The aim is to identify, among 14 crystals of space group P3m1, a crystal with a minimum direct gap within 0.050 eV of 0.877 eV. The minimum direct gap is obtained with rev-vdW-DF2 in CP2K 2026.2 for a single candidate at a time. Known in advance for all candidates is the mean atomic mass, as listed here:

| candidate | mean atomic mass (u) |
|---|---|
| WMoTeSe3 | 107 |
| GeBi3SbTe7 | 143 |
| WMoTe3S | 116 |
| ZrHfSn2Se4S4 | 79 |
| W2Mo2Te7Se | 128 |
| Zr2Se3S | 75 |
| Cd2Pb2SeS3 | 102 |
| W2SeS3 | 90 |
| CaAlSiH | 24 |
| Al4Se3S | 47 |
| Hf4Se7S | 108 |
| W2Mo2Te5Se3 | 120 |
| W4Te7Se | 142 |
| ScGe2SbTe5 | 106 |

Within crystals of space group P3m1, earlier calculations show that a smaller minimum direct gap mostly accompanies a higher mean atomic mass. Candidates are chosen with this in mind.

1. The search begins with W2Mo2Te7Se. Its minimum direct gap is calculated to be 0.637 eV.
2. Since the value is too low, WMoTe3S is calculated next, its mean atomic mass (116 u) being lower. The result is 0.378 eV.
3. For WMoTe3S, the value departs from the target rather than approaching it, which shows that the mean atomic mass is not all that matters. The search goes on. Since the value is too low, Zr2Se3S is calculated next, its mean atomic mass (75 u) being lower. The result is 0.851 eV.

Its value lies within the tolerance, and this crystal is accordingly the one that was sought. The search required three runs.